We look for the biaxial strain in the (001) plane that gives LaNbAlPbO6 (F-43m) a volume per atom of 11.907 Å³, to within 0.030 Å³. Each run is an r2SCAN calculation in VASP 6.6.1. For this search, the available settings are -4.5, -3, -1.5 and 0 %. Values in between cannot be calculated.

First try: -3 %. This gives 11.724 Å³. Our value is too low. Because stretching a crystal usually gives it more volume, the search moves toward 0 %. That run gives 12.074 Å³. Draw a straight line through the last two results. It hits the target at about -1.4 %. We run the nearest setting, -1.5 %, and get 11.900 Å³. It meets the tolerance. In total the search took three runs.

All runs so far appear in the next table. They are given in the order in which they were made.

```
strain (%),volume per atom (Å³)
-3,11.724
0,12.074
-1.5,11.900
```